Problem: which of 9 crystals of space group R3m that contain sulfur has a band gap of 2.87 eV, within 0.10 eV? The band gap is calculated with PBE+D3 in SIESTA 5.4.2, one candidate at a time. All structures come from an earlier relaxation with PBEsol, a different method.

Known in advance is the mean atomic mass of every candidate:

```
candidate     mean atomic mass (u)
Zn5Se2S3                     58.10
Mg5SeS4                      32.87
Zn5SeS4                      53.41
Mg2Cd2HgS5                   63.43
Zn4HgTe2SeS2                 86.04
MgZn3HgS5                    58.13
Zn4HgTe2S3                   81.35
ZnCd3Se2S2                   78.08
MgZn4S5                      44.61
```

To choose the next candidate, use the trend seen earlier for crystals of space group R3m that contain sulfur: those with a higher mean atomic mass mostly have a smaller band gap.

The first candidate is Zn4HgTe2S3, with a band gap of 0.00 eV. To bring the value up, Mg5SeS4 is taken next, since its mean atomic mass is lower (32.87 u). The result is 2.84 eV. Here the crystal meets the target of 2.87 eV, and no further candidates need checking.